For C (P6_3/mmc), the biaxial strain in the (0001) plane is to be found at which the maximum zone-centre phonon frequency without LO shift comes to 1612.00 cm⁻¹ ± 7.00 cm⁻¹. Each setting is calculated with LDA in Quantum ESPRESSO. We can perform runs at -2.4, -1.6, -0.8 and 0 %, but at no other settings.

A first calculation at -1.6 % returns 1708.33 cm⁻¹. The result exceeds the target. With only one run the direction is unclear, so 0 % is tried as a second point and gives 1610.40 cm⁻¹. The deviation from the target is now within the tolerance. The search therefore ends after two runs. Between the runs, an interpolation places the exact value of 1612.00 cm⁻¹ near -0.026 %.